Sought: the share of As replaced by P at which ZnInAsTe (R3m) has a mean nearest-neighbour distance of 2.502 Å, within 0.003 Å. Calculated with HISS in the unnamed plane-wave code. Runs are possible only at the following settings: 0, 33.3, 66.7 and 100 %.

At 66.7 % the result is 2.483 Å. Too low. With one run the direction is unknown, so a second run is made at 0 %: 2.537 Å.

A linear estimate through the last two results gives about 43 %. Nearest available is 33.3 %: 2.501 Å. This is within the tolerance. The search is complete after three runs.